Here the question is at what thickness of a film with (111) faces the band gap of Li2O (antifluorite) comes to 3.137 eV within 0.010 eV, and it is answered by PBE+D3 calculations run in CP2K. The geometries used here come from an earlier relaxation with PBE. At 5.3, 10.7, 16 and 21.4 Å, and at no other setting, runs could be performed.

The first run, at 21.4 Å, gives 3.350 eV.

Here the opening run sat at a limit of the range and came out too high. The search therefore turns to the remaining side, where 10.7 Å gives 3.310 eV.

Moving in the same direction but further, to 5.3 Å, yields 3.141 eV.

With 3.141 eV at 5.3 Å, the target is met after three runs.